Which of 16 crystals that contain aluminium has a bulk modulus of 79 GPa? A deviation of up to 5 GPa is accepted. The bulk modulus is computed with MACE-MPA-0 in MACE 0.3.16, for one crystal after another.

Earlier calculations provide the starting data. The table lists the formation energy for each candidate.

```
candidate	structure	formation energy (eV/atom)
Al4Rh3	Cm	-0.765
Sc2AlGa3N6	P31m	-1.037
Al2NiAgRu	I4mm	-0.220
ZnAl4CdO8	C2/m	-2.508
Al2GaSb2As	Imm2	-0.230
Ba2AlOsO6	Fm-3m	-2.377
Ta2Al5Ru	P4/mmm	-0.237
Zn2Al3GaO8	R-3m	-2.559
Gd2AlGaO6	C2/m	-2.950
Al4In2As5P	Cm	-0.400
Nb3Al	R-3m	-0.148
Al5Ag	P2/m	0.004
Al4GaAs3P2	I-4m2	-0.499
Al4CoNi	P4/nmm	-0.373
InAlN2	P3m1	-0.604
AlGa3Sb3As	Amm2	-0.205
```

Earlier results for crystals that contain aluminium show that those with a higher formation energy mostly have a lower bulk modulus. This guides the choice of candidates.

1. The search begins with Sc2AlGa3N6, which gives a bulk modulus of 144 GPa.
2. The result lies above the target. The search moves to a higher formation energy. The next candidate is Al5Ag, with 0.004 eV/atom. It yields 82 GPa.

This crystal is the one that was looked for. The search ends here.